Selecting one of the crystals that contain lithium by its mean nearest-neighbour distance

To find which of 11 crystals that contain lithium has a mean nearest-neighbour distance of 2.812 Å within 0.060 Å, I calculated the candidates one by one with vdW-DF-C09 in SIESTA 5.4.2. Each candidate's mean atomic mass is known in advance, as shown in the table below.

```
candidate             mean atomic mass (u)
Li2Ga2SiGe (P-4m2)                    42.3
LiH2N (P-42_1m)                        5.7
LiBiBr4 (R-3m)                        89.3
LiSiNO (Pca2_1)                       16.3
LiPbN (P4_2/mmc)                      76.0
LiLa (CsCl type)                      72.9
LiGaO2 (P6_3/mmc)                     27.2
Li2ZnGeTe2Se2 (P1)                    70.6
LiH2N (P4_2/ncm)                       5.7
Li2O (Pn-3m)                          10.0
Li2Sn (antifluorite)                  44.2
```

I picked the next candidate using a trend seen in earlier results for crystals that contain lithium, where those with a higher mean atomic mass mostly also have a larger mean nearest-neighbour distance.

Starting with LiH2N (P4_2/ncm), I obtain 1.321 Å. The value is below the target. Moving to a higher mean atomic mass, I calculated LiLa, whose mean atomic mass is 72.9 u, and found 3.300 Å. Because this is too high, I picked Li2Sn next, with a lower mean atomic mass (44.2 u). The calculation yields 2.836 Å. This crystal is therefore the one I was looking for.